Here we have 12 crystals of space group R3m that contain sulfur, and we want the one whose elastic constant C12 is 84.55 GPa, within 1.00 GPa. We'll compute elastic constant C12 candidate by candidate with PBEsol in VASP.

From earlier calculations we already know the volume per atom for every candidate. The table lists them.

| candidate | volume per atom (Å³) |
|---|---|
| Zn3CdSe3S | 22.932 |
| Cd3HgSe3S | 27.523 |
| Mg2Cd2TeS3 | 25.772 |
| PtSn3SeS7 | 22.988 |
| Mg2Zn3SeS4 | 21.160 |
| MgZnS2 | 20.842 |
| Hg2TeS | 29.944 |
| ZnAlPS | 19.832 |
| TlCdSbS | 30.790 |
| Sn2Pb3Se3S2 | 26.418 |
| NiS | 13.190 |
| GePbSeS | 23.639 |

In crystals of space group R3m that contain sulfur, the trend from earlier results is that the elastic constant C12 is mostly lower where the volume per atom is larger. We'll let that guide the choice.

First up is Sn2Pb3Se3S2: 28.71 GPa. Since the result is below the target, we pick NiS with its smaller volume per atom of 13.190 Å³. That gives 83.88 GPa. That's within the tolerance of the target, so we have found our crystal.